## Tuning the lattice parameter a of SiO2 (P3_121) by pressure

The aim is to find the pressure at which the lattice parameter a of SiO2 (P3_121) reaches 4.752 Å, within 0.020 Å. This is determined with non-SCC DFTB calculations in DFTB+. Runs are available at 0, 3, 6 and 9 GPa and at no intermediate or further settings.

Starting at 9 GPa, the calculated value is 4.586 Å. So far the result is too low. From physics, pressure usually shortens the lattice parameters. Accordingly, 3 GPa was run next, and it gave 4.754 Å. This is within the tolerance, so the search ends after two runs.